Screening of crystals that contain oxygen for a target mean nearest-neighbour distance

A mean nearest-neighbour distance of 1.83 Å, within 0.03 Å, is sought among 16 crystals that contain oxygen. For this purpose, the candidates are calculated individually with SIESTA at the PBE+U level. The following table gives the known mean atomic mass of each candidate.

| candidate | mean atomic mass (u) |
|---|---|
| TiSnPb2O6 (P4mm) | 67.70 |
| SiCO4 (F-43m) | 17.35 |
| Sr2HfTiO6 (Fm-3m) | 49.76 |
| Sr2HfSnO6 (I4/m) | 56.84 |
| TiGeO4 (Cmmm) | 30.75 |
| VCdAsO6 (P-1) | 37.14 |
| HfGeO3 (Amm2) | 59.82 |
| SrTiO3 (cubic perovskite) | 36.70 |
| BaSrVSnO6 (P3m1) | 49.06 |
| SrCaTi2O6 (Imm2) | 31.94 |
| NiCO3 (R-3c) | 23.74 |
| SrCaHf2O6 (Imm2) | 58.07 |
| MnCO3 (R-3c) | 22.99 |
| CuPb2BrO2 (R-3m) | 98.31 |
| TiZnO3 (R3c) | 32.25 |
| YVO4 (I4_1/a) | 33.97 |

Among crystals that contain oxygen, earlier results indicate that the mean nearest-neighbour distance is mostly larger where the mean atomic mass is higher. This trend was used in selecting candidates.

A first calculation is performed for NiCO3 and yields a mean nearest-neighbour distance of 1.46 Å.

This result is too low, so a crystal with a higher mean atomic mass is taken next: BaSrVSnO6, with a mean atomic mass of 49.06 u. It gives 2.15 Å.

Based on a straight line through the last two values, the target lies at a mean atomic mass of approximately 37.32 u. The closest candidate not yet calculated is VCdAsO6, at 37.14 u, and its result is 1.84 Å.

This is within the tolerance of the target, 1.83 Å, and this crystal is therefore identified as the one sought. The search ended after three runs.